Among 15 crystals of space group Pmm2, I looked for one with a minimum direct gap of 0.564 eV, within 0.100 eV. I calculated the minimum direct gap with PBEsol in GPAW, one candidate at a time. From earlier calculations I already have the formation energy of every candidate. They are listed here:

```
candidate	formation energy (eV/atom)
Nb2CuBiO6	-1.841
CsGeI2Cl	-1.161
KLaHf2O6	-3.302
TiPbBi2O6	-1.650
Ba2ScTaO6	-3.211
WSnO5	-1.786
Mg2ZrTiO6	-2.811
ZrHf3S8	-1.386
SrTi2PbO6	-2.796
HfTiPb2O6	-2.451
Cd4TeSe3	-0.510
ZrTiGe2O6	-2.274
CaHf2PbO6	-2.925
Zr2HfSiO8	-3.041
Ba3MgSn4O12	-2.172
```

I chose candidates using a trend from earlier results for crystals of space group Pmm2. Within this group, a higher formation energy is mostly accompanied by a smaller minimum direct gap. The first candidate was Cd4TeSe3. Its minimum direct gap came out as 0.343 eV. Too low. I picked CsGeI2Cl next, with a lower formation energy of −1.161 eV/atom, and obtained 0.658 eV. The value is close enough to 0.564 eV, so this crystal is the one I wanted, found after two runs.